Which of 16 crystals that contain germanium has a band gap of 3.063 eV, within 0.200 eV? I worked through them one at a time with HSE06@PBE calculations in GPAW 26.7.0. The crystal structures come from a prior r2SCAN relaxation. I started from the mean atomic mass, which is known for all candidates:

| candidate | structure | mean atomic mass (u) |
|---|---|---|
| Ge2Sb2Te4Se | Cm | 108.7 |
| Ge2SnS2O4 | P1 | 43.6 |
| SiGeO4 | P312 | 27.5 |
| Ge2PbTe3 | Immm | 122.5 |
| Si2GePbO8 | P3 | 38.7 |
| Ge3Te2Se | P-3m1 | 92.0 |
| SiGe | I2_12_12_1 | 50.4 |
| K6Au2Si5Ge3 | Pm | 61.7 |
| Ge2O3 | P2_1/c | 38.7 |
| Si3GeO8 | C2 | 23.7 |
| GeSnO4 | Cmmm | 42.6 |
| SiGeS4O12 | P-1 | 23.4 |
| Ge3SnO8 | C2/m | 38.7 |
| Zr2Hf4SiGeO16 | P-4m2 | 52.2 |
| Cd2Ge2N3Cl3 | R3 | 51.8 |
| ZrGe5N8 | R-3m | 40.5 |

In earlier results for crystals that contain germanium, the ones with a higher mean atomic mass mostly had a smaller band gap, which is what I used here.

1. First I calculated Cd2Ge2N3Cl3 and got 2.134 eV.
2. To bring the value up, Si2GePbO8 is chosen for its lower mean atomic mass (38.7 u). Result: 3.696 eV.
3. The straight line through the last two points hits the target around a mean atomic mass of 44.0 u. Ge2SnS2O4 is closest among the rest, with 43.6 u, and gives 2.935 eV.

That matches 3.063 eV, so this is the crystal I was after, found in three runs.